Finding a set work function among films that contain silicon

Target: a work function of 4.79 eV, within 0.03 eV. Candidates: 13 films that contain silicon. Each is calculated in turn with r2SCAN in VASP. Mean nearest-neighbour distance for each candidate, from earlier calculations:

```
candidate,crystal structure,film,mean nearest-neighbour distance (Å)
ZrCuSiAs(100),P4/nmm,7.3 Å,2.486
NiRuSi2(010),Pmn2_1,5.5 Å,2.315
NiSi2P3(100),Imm2,5.2 Å,2.202
PtSi(010),Pnma,5.4 Å,2.378
NbWSi4(100),Cmmm,6.9 Å,2.563
Ni2PtSi4(11-20),R-3m,7.3 Å,2.297
NiPdSi2(010),Pmmn,9.9 Å,2.349
TiSiGe(010),Fdd2,10.8 Å,2.575
CoNiPdSi6(100),Imm2,5.7 Å,2.314
W3MoSi8(010),Cmmm,11.7 Å,2.544
MgIr2Si(110),Heusler,8.4 Å,2.527
Ru2SiGe(001),P2_1,14.3 Å,2.401
W2MoSi6(001),C222,19.8 Å,2.516
```

For films that contain silicon, earlier results indicate that the work function is mostly smaller where the mean nearest-neighbour distance is larger. The search uses this to decide which candidate to try. The search starts with W3MoSi8(010). The result is 4.56 eV. That is too low. So the next candidate has a smaller mean nearest-neighbour distance: ZrCuSiAs(100), with 2.486 Å. It gives 4.59 eV. Below the target. A smaller mean nearest-neighbour distance is needed, so Ru2SiGe(001) comes next, with 2.401 Å. Its result is 4.58 eV. The result for Ru2SiGe(001) moved away from the target, against the rule of thumb. So the mean nearest-neighbour distance is not all that counts. The search goes on. Since the value is too low, I chose NiRuSi2(010), with a mean nearest-neighbour distance of 2.315 Å, which is smaller. The result is 4.83 eV. Too high, so the search moves to a larger mean nearest-neighbour distance. NiPdSi2(010) has 2.349 Å and gives 4.79 eV. This crystal meets the target. Done.